### A target bulk modulus among crystals that contain magnesium

Using SIESTA and revPBE, the bulk modulus of 10 crystals that contain magnesium is calculated one candidate at a time until a value of 40.09 GPa within 2.00 GPa is found.

The table below lists the mean nearest-neighbour distance of each candidate, taken from earlier calculations.

| candidate | mean nearest-neighbour distance (Å) |
|---|---|
| Mg4N (Pm-3m) | 2.42 |
| MgSnP2 (P3m1) | 2.54 |
| CaMg2 (P6_3/mmc) | 3.28 |
| MgSnAs2 (P3m1) | 2.65 |
| MgCdSeS (Pmm2) | 2.57 |
| MgCd3Te4 (P3m1) | 2.89 |
| MgCd3Se4 (P3m1) | 2.69 |
| MgZnF4 (Cmmm) | 2.07 |
| LaMgAlAu (F-43m) | 3.13 |
| MgSnN2 (P3m1) | 2.09 |

Earlier results for crystals that contain magnesium show that those with a larger mean nearest-neighbour distance mostly have a lower bulk modulus. For crystals that contain magnesium, this is used to guide the choice.

A value of 28.98 GPa is calculated for the first candidate, CaMg2.

A smaller mean nearest-neighbour distance is sought because the last value is too low. The candidate MgCd3Te4 (2.89 Å) is taken and gives 28.89 GPa.

Contrary to the rule of thumb, the value for MgCd3Te4 lies further from the target. The mean nearest-neighbour distance is therefore not the only factor, and the search goes on. With the result too low, MgCd3Se4 is calculated next, as its mean nearest-neighbour distance of 2.69 Å is smaller. The value obtained is 40.86 GPa.

This crystal is therefore the one sought, and the search ends after three runs.